Using VASP with PBEsol, runs at several values of the strain along [010] under uniaxial stress are made until the volume per atom of TiTa2Si6 (C222) is within 0.020 Å³ of 13.950 Å³. Runs are available only at the following settings: -3, -2, -1 and 0 %.

At 0 %, the starting point, the result is 14.149 Å³. So far the result is too high. It is known that stretching a crystal usually gives it more volume, which points the search toward -1 %. That run gives 14.047 Å³. The last two runs, joined by a straight line, give an estimate of about -2.0 %. The next run therefore goes to -2 %, the nearest available setting, giving 13.946 Å³. At -2 % the value is 13.946 Å³, which meets the target of 13.950 Å³. This took three runs in all.